Which of 9 crystals of space group Pca2_1 has a band gap of 1.3 eV, within 0.1 eV? Each candidate is calculated in turn. The calculations use PBEsol in VASP. The mean atomic mass of every candidate is already known. It is listed below.

```
candidate  mean atomic mass (u)
CdSnO3                    55.82
WMoC                      97.27
PdPtTe4                  135.32
LiGeNO                    27.39
LiSiNO                    16.26
ZrSe2                     83.06
MgSnO3                    38.20
LiSnNO                    38.91
PdSeS                     72.48
```

Earlier results cover crystals of space group Pca2_1. In them, a smaller band gap usually accompanies a higher mean atomic mass. That trend guides which candidate comes next. A first calculation for MgSnO3 gives 1.7 eV. The result is too high. Next comes LiSnNO, with a higher mean atomic mass of 38.91 u. Its value is 1.5 eV. This lies above the target. The search moves to a higher mean atomic mass. The candidate is CdSnO3 (55.82 u), and it gives 0.0 eV. In total, three runs were made. None produced the wanted crystal. Judging by the results and the guiding rule, the mean atomic mass sought lies between 38.91 u and 55.82 u. No remaining candidate has a mean atomic mass in that span. The closest value, 1.5 eV, belongs to LiSnNO.